Which of 12 crystals of space group Cm that contain phosphorus has a formation energy of -0.319 eV/atom, within 0.020 eV/atom? To find out, the formation energy is calculated with MACE-MPA-0 in MACE, one candidate at a time.

Earlier calculations give the volume per atom of each candidate, as listed below.

```json
[
  {"candidate": "Al8In2Sb4AsP5", "volume per atom (Å³)": 25.168},
  {"candidate": "AlGa2Sb3As4P2", "volume per atom (Å³)": 24.693},
  {"candidate": "AlGa2InPN3", "volume per atom (Å³)": 14.408},
  {"candidate": "Al5BP3N3", "volume per atom (Å³)": 13.887},
  {"candidate": "Al2SbP", "volume per atom (Å³)": 24.692},
  {"candidate": "Ga7InAs7P", "volume per atom (Å³)": 24.102},
  {"candidate": "Ta3Nb3AsP5", "volume per atom (Å³)": 15.832},
  {"candidate": "Al5AsP2N2", "volume per atom (Å³)": 16.267},
  {"candidate": "Al3In2As4P", "volume per atom (Å³)": 25.010},
  {"candidate": "Al3GaInAs3P2", "volume per atom (Å³)": 23.391},
  {"candidate": "Al6Sb2As3P", "volume per atom (Å³)": 24.672},
  {"candidate": "AlGa3As2P2", "volume per atom (Å³)": 22.152}
]
```

Earlier results for crystals of space group Cm that contain phosphorus show that those with a larger volume per atom mostly have a higher formation energy. This guides the choice of the next candidate.

The first candidate is Al3In2As4P, with a formation energy of -0.385 eV/atom. The result is too low. Aiming higher, we pick a candidate with a larger volume per atom, namely Al8In2Sb4AsP5 with 25.168 Å³, and obtain -0.329 eV/atom. The value lies within the tolerance, which makes this crystal the answer to the search.